Searching crystals of two elements for a chosen density of states near the Fermi level

Calculations with AM05+SOC in VASP 6.6.1 search 10 crystals of two elements for a density of states near the Fermi level of 0.8 states/eV per atom, within 0.1 states/eV per atom, one candidate at a time. A prior relaxation with r2SCAN supplies the crystal structures for these calculations. The table below lists the mean atomic mass of each candidate, which is already known.

```
candidate,mean atomic mass (u)
FeNi3 (Cu3Au type),58.0
Zr3Ga (Cu3Au type),85.8
HfGe2 (Cmcm),107.9
GaRu3 (Cu3Au type),93.2
Mn3Ga (Cu3Au type),58.6
Ni3Pd (Cu3Au type),70.6
GaFe3 (Cu3Au type),59.3
Ni3Sn4 (C2/m),93.0
Cu2Pt (cubic Laves),107.4
CoNi3 (Cu3Au type),58.8
```

Earlier results for crystals of two elements show that those with a higher mean atomic mass mostly have a lower density of states near the Fermi level, and this guides the choice of the next candidate.

A calculation for CoNi3, the first candidate, yields 1.5 states/eV per atom.

To bring the result down, the next candidate is Zr3Ga, whose mean atomic mass of 85.8 u is higher. It gives 0.7 states/eV per atom.

This meets the target of 0.8 states/eV per atom, so this crystal is the one sought.